## Search among crystals that contain scandium for a target band gap

Objective: identify which of 13 crystals that contain scandium has a band gap of 1.870 eV, within 0.100 eV. The band gap is calculated for one candidate at a time with PBEsol in GPAW 26.7.0. Atomic positions and cell parameters were taken from a preceding PBE relaxation.

For guidance, the previously known mean atomic mass of each candidate is listed.

```json
[
  {"candidate": "ScPb2BiO6 (P4/mmm)", "mean atomic mass (u)": 76.4},
  {"candidate": "RbScCuN2 (P-4m2)", "mean atomic mass (u)": 44.4},
  {"candidate": "Li2ScTaIr4 (R-3m)", "mean atomic mass (u)": 126.1},
  {"candidate": "Sc2O3 (R-3c)", "mean atomic mass (u)": 27.6},
  {"candidate": "La2ScAlO6 (P4/mmm)", "mean atomic mass (u)": 44.6},
  {"candidate": "ScTaAl2O7 (Cmmm)", "mean atomic mass (u)": 35.6},
  {"candidate": "CuScO2 (P6_3/mmc)", "mean atomic mass (u)": 35.1},
  {"candidate": "Sc2ZrGeO7 (Cmc2_1)", "mean atomic mass (u)": 33.3},
  {"candidate": "ScGaN2 (Pmmn)", "mean atomic mass (u)": 35.7},
  {"candidate": "RbScNiN2 (P-4m2)", "mean atomic mass (u)": 43.4},
  {"candidate": "LuScP2 (P4/mmm)", "mean atomic mass (u)": 70.5},
  {"candidate": "Lu2ScIn9 (P-3m1)", "mean atomic mass (u)": 119.0},
  {"candidate": "ScBiSb2Te4Se2 (Pm)", "mean atomic mass (u)": 116.6}
]
```

Earlier results for crystals that contain scandium show that those with a higher mean atomic mass mostly have a smaller band gap. This guides the choice of candidates.

The first candidate is ScGaN2. Its band gap is 1.423 eV. Below target. Selecting a lower mean atomic mass: Sc2O3, mean atomic mass 27.6 u, result 4.102 eV. From a linear estimate, the target corresponds to a mean atomic mass near 34.3 u. CuScO2, with 35.1 u, is the nearest remaining choice and gives 2.336 eV. Assuming a linear relation between the last two points gives 37.1 u. The remaining candidate closest to this in mean atomic mass is ScTaAl2O7 (35.6 u). Its value is 1.937 eV. The search is complete: the crystal sought has been identified after four runs.